At which biaxial strain in the (001) plane does the strain normal to the plane of Ru2BrCl5 (Amm2) come to 2.1 %, within a tolerance of 0.2 %? This is established through calculations with rev-vdW-DF2 using CP2K. For this purpose, computations are limited to the values -3, -1.5, +1.5 and +3 %.

An initial calculation at -1.5 % yields 1.0 %.

The result so far is too low. The relation that a crystal that is stretched in a plane usually gets thinner across it determines the side on which the search continues, and the calculation at -3 % yields 2.1 %. The result is therefore close enough to the target of 2.1 %, and the search ends after two runs.